The task is to find which of 11 crystals that contain titanium has a maximum zone-centre phonon frequency without LO shift of 647.3 cm⁻¹, within 20.0 cm⁻¹. The maximum zone-centre phonon frequency without LO shift is calculated for one candidate at a time with PBEsol in Quantum ESPRESSO 7.5.

Each candidate's mean atomic mass is available in advance and appears in the table below.

| candidate | mean atomic mass (u) |
|---|---|
| PbTiO3 (Amm2) | 60.6 |
| TiInAu (half-Heusler) | 119.9 |
| TiTaCN (P4/mmm) | 63.7 |
| TiAl2 (Cmcm) | 33.9 |
| TiCo2 (cubic Laves) | 55.2 |
| TiBr2 (fluorite) | 69.2 |
| Ti3InN4 (Pm-3m) | 39.3 |
| Ti4PdPt3Ge4 (P-43m) | 97.8 |
| TiNb2C3 (Immm) | 45.0 |
| Zr2HfTiN4 (P4/mmm) | 58.1 |
| Ba2TiSnO6 (Fm-3m) | 53.7 |

Earlier results for crystals that contain titanium show that those with a higher mean atomic mass mostly have a lower maximum zone-centre phonon frequency without LO shift. The search uses this to choose the next candidate.

The first run, for TiInAu, yields a maximum zone-centre phonon frequency without LO shift of 199.4 cm⁻¹. With the value too low, TiTaCN follows, with a lower mean atomic mass of 63.7 u. It yields 634.4 cm⁻¹. With this value inside the tolerance, the crystal is the one sought, and the workflow finishes after two runs.